# Strain along [0001] under uniaxial stress needed for a given Fermi velocity of CuAuSn2 (P-3m1)

For CuAuSn2 (P-3m1), the strain along [0001] under uniaxial stress is adjusted until the Fermi velocity comes to 11.14 ×10⁵ m/s, within 0.01 ×10⁵ m/s. The Fermi velocity is calculated with AM05+SOC in VASP 6.6.1. The input structures had been relaxed with PBEsol. Runs are available only at 0, +1.2, +2.4 and +3.6 %.

At 0 %, the first run gives 11.20 ×10⁵ m/s. The starting setting was the most extreme one available. Its value exceeded the target. Settings on the far side do not exist, so the search moved the other way. With +1.2 %, the value is 11.18 ×10⁵ m/s. The last two runs, joined by a straight line, point to about +3.6 %. The next run is at +3.6 %, the nearest setting. It gives 11.05 ×10⁵ m/s. From a straight line through the last two runs, the target lies at about +1.9 %. At +2.4 %, the nearest setting, the result is 11.13 ×10⁵ m/s. This is within the tolerance of the target, so the search stops.